## Finding the biaxial strain in the (0001) plane that gives Ni3IrSi8 (R-3m) a target density

Runs with PBE in CP2K 2026.2 are used to find the biaxial strain in the (0001) plane at which the density of Ni3IrSi8 (R-3m) equals 6.02 g/cm³ within 0.02 g/cm³. Calculations are available only at the following settings: -2.4, -1.2, 0, +1.2 and +2.4 %.

At 0 %, the result is 5.85 g/cm³. So far the result is too low. It is known that stretching a crystal usually lowers its density. The search therefore continues with -2.4 % and obtains 6.01 g/cm³. That falls within the tolerance, which ends the search. It took two runs in total.